I searched 9 crystals of space group P-4m2 for a Young's modulus of 29 GPa, allowing 4 GPa. The calculations were made with PET-OMAD-S in UPET, one candidate after another. For each candidate, the mean nearest-neighbour distance has been calculated previously and is given in the following table.

| candidate | mean nearest-neighbour distance (Å) |
|---|---|
| AlGa3P4 | 2.3575 |
| GeSn4C3 | 2.2523 |
| CdZnS2 | 2.3817 |
| In3CuSb2S2 | 2.5640 |
| ZnHg3Te4 | 2.7562 |
| MgZnSe2 | 2.4821 |
| Sc2NiPdSb2 | 2.6473 |
| TaNbC2 | 2.0760 |
| CsKMgS2 | 2.8580 |

The search was guided by a trend seen in earlier results for crystals of space group P-4m2, namely that a larger mean nearest-neighbour distance mostly comes with a lower Young's modulus.

I began with GeSn4C3, whose Young's modulus came out as 125 GPa. Since this exceeds the target, I turned to a crystal with a larger mean nearest-neighbour distance, namely Sc2NiPdSb2 (2.6473 Å), and obtained 138 GPa. The value for Sc2NiPdSb2 departed from the target rather than approaching it. The mean nearest-neighbour distance therefore cannot be all that matters, but the search continued. As the value was too high, I moved to CsKMgS2, whose mean nearest-neighbour distance of 2.8580 Å is larger. It gave 27 GPa. This is the crystal sought. The search took three runs in total.